# Finding the biaxial strain in the (001) plane that gives GaBAs2 (P-4m2) a chosen in-plane stress

What biaxial strain in the (001) plane brings the in-plane stress of GaBAs2 (P-4m2) to 2.5 GPa? We accept anything within 0.5 GPa and find it with MS2 calculations in GPAW. The settings we can run are -2.4, -1.2, +1.2 and +2.4 %, and those are the only ones available to us.

First we try +2.4 %. The result is 4.2 GPa. The result is too high. It helps to recall that more stretching needs more tensile stress. Following that, we try +1.2 %, which gives 2.2 GPa. This result is close enough to the target of 2.5 GPa, which ends the search. An interpolation between the runs suggests that exactly 2.5 GPa is reached at about +1.38 %.